## Surface energy of TaWN2 (Imm2) as a function of thickness of a film with (100) faces

At what thickness of a film with (100) faces does TaWN2 (Imm2) have a surface energy of 2.54 J/m², within 0.02 J/m²? Calculations with PBE in VASP answer this. Runs exist for 4.4, 5.8, 7.3 and 8.8 Å only.

A first calculation at 8.8 Å returns 2.20 J/m². Too low a value at the very first setting, which lies at one end of the range, leaves settings on one side only. Of these, 5.8 Å is tried next and gives 2.31 J/m². The last step went the right way but not far enough, so the next run goes further, to 4.4 Å. It gives 2.55 J/m². That result meets the target of 2.54 J/m² within the tolerance, so no further runs are needed.